Finding the strain along [100] under uniaxial stress that gives ZnSiN2 (Pna2_1) a target band gap

We determine the strain along [100] under uniaxial stress at which the band gap of ZnSiN2 (Pna2_1) reaches 4.844 eV within 0.004 eV, using HSE06@PBE calculations in GPAW. Crystal structures were relaxed beforehand with r2SCAN. Runs are available at 0, +0.5, +1 and +1.5 % and at no intermediate values.

We start at 0 % and obtain 4.897 eV. Here the first setting, taken from one end of the range, gave too high a result. Consequently, the search moves to +0.5 %, which gives 4.872 eV. From a straight line through the two latest results, the target lies near +1.06 %. We use +1 %, the closest setting, and obtain 4.845 eV. Agreement with the target of 4.844 eV is within the tolerance, which concludes the search after three runs.

The complete sequence of calculations is summarized in the following table, in order of execution.

| strain (%) | band gap (eV) |
|---|---|
| 0 | 4.897 |
| 0.5 | 4.872 |
| 1 | 4.845 |